At which pressure does MgAg (CsCl type) attain a Drude plasma energy of 8.63 eV (tolerance 0.02 eV)? This is addressed with PBEsol calculations performed in GPAW. Calculations are available only at the following settings: 0, 4, 8 and 12 GPa.

The first setting, 0 GPa, yields 8.51 eV. An extreme setting was tried first. Its result was too low, which leaves only the settings on one side of it. Of these, 8 GPa is run next and gives 8.75 eV. Taking the last two results as linear gives about 4.0 GPa for the target. The nearest available setting is 4 GPa, with 8.63 eV. With this result inside the tolerance, the search concludes after three runs.

The following table gives each run described above, in the order in which it was made.

\begin{tabular}{lr}
\hline
pressure (GPa) & Drude plasma energy (eV) \\
\hline
0 & 8.51 \\
8 & 8.75 \\
4 & 8.63 \\
\hline
\end{tabular}